Target: a phonon-limited electron mobility at 300 K of 456.8 cm²/(V s) for MgGeN2 (R-3m), within 8.0 cm²/(V s). Calculations with PBEsol in Quantum ESPRESSO 7.5 search over biaxial strain in the (0001) plane. The mobility also draws on other calculations: HSE06 bands from VASP, and GGA electron–phonon couplings from Quantum ESPRESSO. Only the settings -1.5, 0, +1.5 and +3 % are available for runs.

Starting at 0 % gives 394.4 cm²/(V s).

Too low so far. With a single run the direction is unknown, so +1.5 % is tried next: 344.4 cm²/(V s).

A linear estimate from the last two runs puts the target near -1.9 %. The closest setting, -1.5 %, yields 458.6 cm²/(V s).

That meets the target of 456.8 cm²/(V s) within tolerance. The search stops here, after three runs.